Among 8 crystals that contain germanium, we search for a formation energy of -0.18 eV/atom, with a tolerance of 0.03 eV/atom. The formation energy is calculated for one candidate after another, with PBEsol in the unnamed code. Below is the volume per atom of each candidate. These numbers are from earlier calculations.

```
candidate   structure  volume per atom (Å³)
ThPt2Ge2       P4/nmm                18.687
TiGeO4           Cmmm                 9.914
PdPt3Si3Ge         Pm                15.124
SiGe15           P3m1                22.597
InGeSbSe4       I-4m2                24.689
Ni5PdSi5Ge       Pmm2                12.036
Cd2SiGeP4         I-4                21.502
Zr2Ti2SiGe       C2/m                17.592
```

For crystals that contain germanium, earlier results show that the volume per atom and the formation energy mostly rise together. So a larger volume per atom points to a higher formation energy. I chose candidates with this in mind.

We start with SiGe15. The result is 0.02 eV/atom.

The value is too high, so the next crystal needs a smaller volume per atom. We try Cd2SiGeP4 (21.502 Å³) and get -0.16 eV/atom.

That matches the target of -0.18 eV/atom within the tolerance. The search ends with this crystal.